In this section I try to find which of 12 crystals that contain rubidium has an effective electron mass of 0.145 mₑ to within 0.020 mₑ, calculating the effective electron mass of one candidate after another with LDA in SIESTA 5.4.2.

Earlier calculations provide the band gap of all the candidates, and these values are collected in the following table.

```
candidate,structure,band gap (eV)
RbBiS2,R-3m,1.30
Cs3Rb3Au2Ge8,Pmm2,0.70
RbInS2,I-42d,1.78
RbNaPb2Br6,P4/mmm,1.24
RbH,rock salt,2.42
Rb2NbSbO6,Fm-3m,1.70
RbY2AgF8,P2_1/m,2.69
RbNaPb2F6,P4/mmm,2.34
RbNaPb2I6,P4/mmm,1.04
Rb2PdC2,P-3m1,1.61
RbMg2AsSe,I-4m2,0.62
Rb2TeBr5Cl,I4mm,1.49
```

Since earlier results for crystals that contain rubidium show that a larger band gap generally comes with a larger effective electron mass, this was used as a guide in the search.

The first candidate is RbInS2, whose effective electron mass comes out as 0.291 mₑ. The result is too high, which points to a smaller band gap. The next candidate is therefore RbBiS2, with a band gap of 1.30 eV, and it gives 0.219 mₑ. From a linear estimate based on the last two results, the target lies at a band gap of about 0.81 eV. I therefore chose Cs3Rb3Au2Ge8, the nearest remaining candidate with 0.70 eV, which gives 0.603 mₑ. Contrary to the rule of thumb, the result for Cs3Rb3Au2Ge8 went away from the target, showing that the band gap is not all that counts, and so the search carries on. Because the last result is too high, RbMg2AsSe was taken next, as its band gap of 0.62 eV is smaller, and the calculation gives 0.131 mₑ. Since this result lies within the tolerance, this crystal is the one being looked for, and the search was complete after four runs.